Among 9 crystals of space group P4/mmm that contain bismuth, the one with a formation energy of −0.32 eV/atom, within 0.04 eV/atom, is sought. The formation energy is calculated with PET-OMAD-S in UPET 0.3.1 for one candidate at a time.

Earlier calculations provide the volume per atom for each candidate. These values are collected below.

| candidate | volume per atom (Å³) |
|---|---|
| BaSrBi6 | 31.65 |
| NaBi | 27.79 |
| BiSe3 | 24.92 |
| Ba2CaBiN | 29.93 |
| CaSnBi2 | 28.48 |
| InAu2Bi3 | 24.71 |
| GaAuBi2 | 23.85 |
| LaGaBi2Br3 | 32.36 |
| La2GaBiBr3 | 32.42 |

Earlier results for crystals of space group P4/mmm that contain bismuth show that those with a larger volume per atom mostly have a lower formation energy. This is used to guide the choice of candidates.

For CaSnBi2, the first candidate, the calculated formation energy is −0.45 eV/atom. The last result falls short of the target. A candidate with a smaller volume per atom is therefore calculated: NaBi (27.79 Å³), which yields −0.32 eV/atom. This is within the tolerance around the target of −0.32 eV/atom, so this crystal is the one sought. The search is ended after two runs.